# Locating the biaxial strain in the (111) plane at which SrPb3 (Cu3Au type) attains a target volume per atom

This search seeks the biaxial strain in the (111) plane for which SrPb3 (Cu3Au type) has a volume per atom of 30.85 Å³, with a tolerance of 0.08 Å³. Each run is a PET-OMAD-S calculation performed in UPET. Within this study, a crystal can be evaluated at 0, +1, +2 and +3 % only.

The first run, at 0 %, gives 30.20 Å³. So far the value is too low. It is known that stretching a crystal usually gives it more volume. The search therefore moves to +1 %, and the result is 30.61 Å³. A linear estimate from the two latest runs gives approximately +1.6 %. The nearest available setting is +2 %, where the result is 31.00 Å³. Although 30.85 Å³ lies between the results for +1 % and +2 %, which are adjacent among the available settings, neither result falls within the tolerance. Of the two, +2 % comes closest, with 31.00 Å³. Interpolating linearly gives an estimate of about +1.6 %.